## Finding the biaxial strain in the (001) plane at which ZnCd3Se3S (Cm) reaches a target mean nearest-neighbour distance

We search for the biaxial strain in the (001) plane at which the mean nearest-neighbour distance of ZnCd3Se3S (Cm) equals 2.5285 Å within 0.0010 Å, using PBEsol in VASP 6.6.1. Runs can only be done at 0, +1, +2 and +3 %. Nothing in between is available.

Starting at 0 %, the calculation returns 2.5079 Å. We know that stretching a crystal usually moves its atoms apart. With the value so far too low, the next setting to try is +1 %. It gives 2.5150 Å. A straight line through the last two runs reaches the target at about +2.9 %. The nearest available setting is +3 %, which gives 2.5291 Å. That is close enough to the target of 2.5285 Å, so the search stops here after three runs.